Mean nearest-neighbour distance of In2Au (antifluorite) as a function of biaxial strain in the (001) plane

We want the biaxial strain in the (001) plane at which In2Au (antifluorite) has a mean nearest-neighbour distance of 2.7724 Å, with a tolerance of 0.0007 Å. Each run is a PBEsol+D3(BJ) calculation in GPAW. The available settings are -3, -2, -1 and 0 %. Values between them cannot be run.

The first setting tried is 0 %, which gives 2.7870 Å. At this point the result is too high. It is known that stretching a crystal usually moves its atoms apart. Applying this, the next setting is -1 %, and the run gives 2.7810 Å.

A straight line through the last two runs reaches the target at about -2.4 %. The nearest available setting is -2 %, and it gives 2.7762 Å. A linear estimate from the last two runs puts the target near -2.8 %. We use the closest available setting, -3 %. It gives 2.7722 Å. This lies within the tolerance around the target, and the search is complete after four runs.